### Sheets that contain oxygen: selection by electron affinity

Goal: an electron affinity of 6.964 eV, within 0.200 eV, among 15 sheets that contain oxygen. Method PBE, program GPAW, one crystal per run. Structures relaxed beforehand with PBEsol. Candidates with their band gap, as calculated before:

```
candidate  band gap (eV)
MoO2               0.993
NiI2O8             0.969
MgO                3.195
SnSeO4             3.469
TiGeO3             1.797
Hf2SnO6            3.419
NiCl2O8            1.669
WMoO4              1.179
BePO3              3.193
SnO                3.090
SnPbO2             2.525
InClO              2.808
CdBiClO2           3.211
SnSO4              4.402
MgTiO3             3.559
```

Guide for the search: in earlier results for sheets that contain oxygen, electron affinity mostly falls as band gap rises, a larger band gap going with a smaller electron affinity.

Start with SnO: 2.167 eV.

Below target, so smaller band gap next: NiI2O8, band gap 0.969 eV, gives 6.859 eV.

That meets the target of 6.964 eV, so this crystal is the one looked for. Stopped after two runs.